ZrO2 (I4_1/amd): which biaxial strain in the (001) plane gives a birefringence of -0.044, to within 0.001? Calculations with PBEsol in VASP should answer this. The available settings are -1, 0, +1 and +2 %. No runs are possible between or beyond them.

The first calculation, at 0 %, comes out at -0.048. Result below target, direction not yet known. A further run at +2 % gives -0.040. From a linear estimate the target lies at about +1.0 %. The run at +1 %, as near as is available, gives -0.044. This is close enough to -0.044, so the search ends here, after three runs.